### Tuning the transverse strain of CoPd (WC type) by strain along [0001] under uniaxial stress

Question: at which strain along [0001] under uniaxial stress does the transverse strain of CoPd (WC type) reach 0.22 %, within 0.04 %? Answered by calculations with PBE in Quantum ESPRESSO. Only the settings -1.5, -0.75, +0.75 and +1.5 % are available for calculation.

At +0.75 %, the first run gives −0.19 %. Result so far: too low. Known relation: a crystal that is stretched in one direction usually shrinks across it. Next setting accordingly: −0.75 %. Value: 0.20 %. The target is 0.22 %, and this result is within the tolerance. Total: two runs.